The task is to find, among 12 crystals of space group C2, one with a formation energy of -2.423 eV/atom ± 0.100 eV/atom. The candidates are calculated one after another with PBEsol in VASP 6.6.1. Earlier calculations give the following values of volume per atom for the candidates.

```
candidate	volume per atom (Å³)
Si3SO8	13.73
Al3GaCd2Se8	25.28
MgZn3Si4O12	11.04
TaGaAs	15.88
Sc2In2As3F3	21.51
Te8Se	31.06
Ta3SiGe5	15.57
HfSi4GeO12	14.15
GeSnSe2S2	27.09
Si3SnO8	15.63
Cd2Ge2Bi3P	30.59
NaLiAl2Si4O12	10.01
```

For crystals of space group C2, earlier results indicate that a larger volume per atom mostly goes with a higher formation energy. The search uses this relation. The first candidate is Ta3SiGe5. Its formation energy comes out as -0.347 eV/atom. This is too high, so a crystal with a smaller volume per atom is taken next: NaLiAl2Si4O12, with 10.01 Å³. It gives -2.867 eV/atom. From a linear estimate, the target corresponds to a volume per atom of roughly 10.99 Å³. We therefore calculate MgZn3Si4O12, whose volume per atom of 11.04 Å³ is nearest to this, and obtain -2.466 eV/atom. The search ends here after three runs: this crystal meets the target.